We search for the biaxial strain in the (0001) plane that brings the mean nearest-neighbour distance of Ga7P5N2 (R3m) to 2.1934 Å within 0.0007 Å, using PBEsol in VASP 6.6.1. The setup permits calculations at 0, +0.5, +1 and +1.5 % and at no other settings.

We start at +1.5 % and obtain 2.1979 Å.

The current result is too high, and stretching a crystal usually moves its atoms apart. The search therefore tries +1 % next and obtains 2.1934 Å. This lies within the tolerance around the target of 2.1934 Å, so the search stops after two runs.